Choosing the biaxial strain in the (110) plane that gives B4SbP3 (P-43m) a wanted minimum direct gap

The question is at which biaxial strain in the (110) plane the minimum direct gap of B4SbP3 (P-43m) reaches 0.746 eV, within 0.010 eV. Calculations with PBE in Quantum ESPRESSO 7.5 answer it. The only settings that can be computed are 0, +1, +2 and +3 %.

We begin with a run at 0 %. This gives 0.921 eV. With the starting setting at the edge of what is available and its result above the target, the search can only proceed in one direction. It moves to +2 %, where the calculation returns 0.753 eV. The result lies within the tolerance. The search took two runs in total.